The target is a Poisson's ratio of 0.2920 ± 0.0030 for Cd4Te3Se (Amm2). The share of Te replaced by S is varied, and each setting is evaluated with Stillinger-Weber in LAMMPS 22 Jul 2025. Of all conceivable settings, runs are possible only at 0, 33.3, 66.7 and 100 %.

An initial calculation at 100 % resulted in 0.2316. A value that was too low was obtained with the first run, which used an extreme setting. Settings on one side only are left to be tried. 66.7 % was run next and yielded 0.2571. From a straight line through the last two points, the target is expected at approximately 21 %, so the nearest available setting, 33.3 %, was used next, giving 0.2768. A straight line through the last two runs reaches the target at about 8 %. The nearest available setting, 0 %, gave 0.2904. The required value of 0.2920 is reproduced within the tolerance. No further settings were tried.

The following table collects every run described in this section, ordered as they were made.

| share replaced (%) | Poisson's ratio |
|---|---|
| 100 | 0.2316 |
| 66.7 | 0.2571 |
| 33.3 | 0.2768 |
| 0 | 0.2904 |